How to find the strain along [0001] under uniaxial stress that gives ZrMoCN (P3m1) a wanted density

Here we search for the strain along [0001] under uniaxial stress that gives ZrMoCN (P3m1) a density of 7.48 g/cm³, with a tolerance of 0.01 g/cm³, by running PET-MAD-S 1.6 calculations in UPET. Runs are available at -3, -1.5, 0, +1.5 and +3 % and at no other settings.

Starting at 0 %, the calculation returns 7.55 g/cm³. It helps to recall that stretching a crystal usually lowers its density. With the value too high, this points us toward +1.5 %, which gives 7.51 g/cm³. Drawing a straight line through the last two results, we expect the target near +2.6 %. We run at +3 %, the closest setting we can use, and get 7.48 g/cm³. That result is close enough to 7.48 g/cm³, and we can stop.